### A target minimum direct gap among crystals of three elements

The aim is a minimum direct gap of 1.21 eV (within 0.10 eV) among 10 crystals of three elements. rSCAN calculations in GPAW treat one candidate at a time. All structures had previously been relaxed at the HSE06 level. The table below lists the known mean atomic mass of every candidate.

| candidate | mean atomic mass (u) |
|---|---|
| YAsO3 (R3m) | 42.36 |
| CsNbO3 (P4mm) | 54.76 |
| CaSiAs2 (I-42d) | 54.50 |
| NaNbO3 (P4mm) | 32.78 |
| GaAsO3 (R3m) | 38.53 |
| InAsO3 (R3m) | 47.55 |
| MgSiAs2 (I-42d) | 50.56 |
| KNbO3 (P4mm) | 36.00 |
| SrSiAs2 (I-42d) | 66.39 |
| ZnSnP2 (I-42d) | 61.51 |

Among crystals of three elements, a higher mean atomic mass has mostly gone with a smaller minimum direct gap in earlier results. The choice of candidates follows this trend.

1. First in line is KNbO3, with a minimum direct gap of 2.94 eV.
2. Since the value is too high, MgSiAs2 is tried next, having a higher mean atomic mass of 50.56 u. It yields 1.51 eV.
3. Next comes CaSiAs2, whose mean atomic mass of 54.50 u is closest to the linear estimate of 53.61 u. Its result is 1.78 eV.
4. The result for CaSiAs2 moved away from the target, against the rule of thumb, so mean atomic mass is not the only factor. The search continues. Next is ZnSnP2, whose mean atomic mass of 61.51 u is higher. Its result is 1.24 eV.

Matching the target of 1.21 eV, this crystal is the one sought, found after four runs.